Sheets that contain zirconium: crystal with a given band gap

Of 12 sheets that contain zirconium, one with a band gap of 0.39 eV, within 0.05 eV, is sought. Each candidate is calculated in turn with rev-vdW-DF2 in CP2K.

The table lists the mean nearest-neighbour distance of each candidate as obtained in earlier calculations.

| candidate | form | mean nearest-neighbour distance (Å) |
|---|---|---|
| ZrSnS4 | single layer | 2.5765 |
| ZrHf3Se8 | 2 layers | 2.6827 |
| ZrBr | 2 layers | 2.7877 |
| ZrS3 | single layer | 2.3477 |
| ZrHf3Se6S2 | single layer | 2.6251 |
| ZrHfSe4 | 2 layers | 2.6854 |
| ZrHf3S8 | 2 layers | 2.5350 |
| ZrSn2Se5S | single layer | 2.6980 |
| ZrSnTeS3 | single layer | 2.5991 |
| ZrHfS6 | single layer | 2.3434 |
| ZrMoSe4 | single layer | 2.6070 |
| ZrHfS4 | single layer | 2.5398 |

Earlier results for sheets that contain zirconium show that those with a larger mean nearest-neighbour distance mostly have a smaller band gap. This guides the choice among the candidates.

First, ZrHfS6. Result: 1.17 eV.

Too high, so a crystal with a larger mean nearest-neighbour distance is next: ZrHf3S8, with mean nearest-neighbour distance 2.5350 Å. It gives 1.12 eV.

Above the target, so the choice moves to a larger mean nearest-neighbour distance. ZrSn2Se5S (2.6980 Å) gives 0.17 eV.

Linear estimate from the last two results: mean nearest-neighbour distance about 2.6603 Å. Closest remaining candidate: ZrHf3Se8, at 2.6827 Å. Result: 0.46 eV.

Since the last result is too high, the next candidate has a larger mean nearest-neighbour distance: ZrHfSe4, at 2.6854 Å, giving 0.42 eV.

The result matches the target 0.39 eV, so this is the crystal looked for. The search stops after five runs.